The width of the top valence band of BN (wurtzite) should come to 5.48 eV, within 0.02 eV. The question is which isotropic strain achieves this, and PBEsol calculations in the unnamed plane-wave code settle it. The calculations could be run only at -3, -2.4, -1.8, -1.2, -0.6 and 0 %.

The first run, at −1.8 %, gives 5.78 eV.

So far the value is too high. To learn which way to move, we also run at −0.6 %. That gives 5.59 eV.

A linear estimate from the last two runs puts the target near +0.09 %. We run at 0 %, the nearest setting. The result is 5.49 eV.

This meets the target closely enough, and the search ends.